### Finding a crystal with the wanted density of states near the Fermi level among films that contain lanthanum

Using PBEsol in VASP, I went through 8 films that contain lanthanum one at a time to find one with a density of states near the Fermi level of 0.311 states/eV per atom, allowing 0.020 states/eV per atom.

I started from the mean nearest-neighbour distance values that earlier calculations had produced for the candidates:

| candidate | crystal structure | film | mean nearest-neighbour distance (Å) |
|---|---|---|---|
| SrLaPd4As4(010) | C2/m | 6.5 Å | 2.60 |
| LaZnNi(10-10) | P-62m | 6.2 Å | 2.64 |
| LaNi2B2C(100) | I4/mmm | 5.6 Å | 1.85 |
| LaSi(001) | Pnma | 12.0 Å | 2.76 |
| SrLa(11-20) | – | 8 Å, Sr at the surface | 3.55 |
| LaC2(110) | I4/mmm | 13.8 Å | 1.74 |
| LaNi2Si(11-20) | R-3m | 8.0 Å | 2.45 |
| LaCuGe(11-20) | P6_3/mmc | 6.4 Å | 2.62 |

Earlier results for films that contain lanthanum showed that those with a larger mean nearest-neighbour distance mostly had a higher density of states near the Fermi level, so I used that to guide the choice.

First I calculated SrLaPd4As4(010). Its density of states near the Fermi level was 0.513 states/eV per atom. Too high, so I moved to a smaller mean nearest-neighbour distance and tried LaNi2Si(11-20), whose mean nearest-neighbour distance is 2.45 Å. The result was 0.814 states/eV per atom. The step to LaNi2Si(11-20) led away from the target, against expectation, so the mean nearest-neighbour distance did not tell the whole story. The search continued. Since the value was too high, I went for LaNi2B2C(100), with a smaller mean nearest-neighbour distance of 1.85 Å. It came out at 0.472 states/eV per atom. The result was above the target, so the next candidate needed a smaller mean nearest-neighbour distance. I chose LaC2(110) (1.74 Å), which gave 0.310 states/eV per atom. That was within the tolerance of the target, so this crystal was the one I was looking for.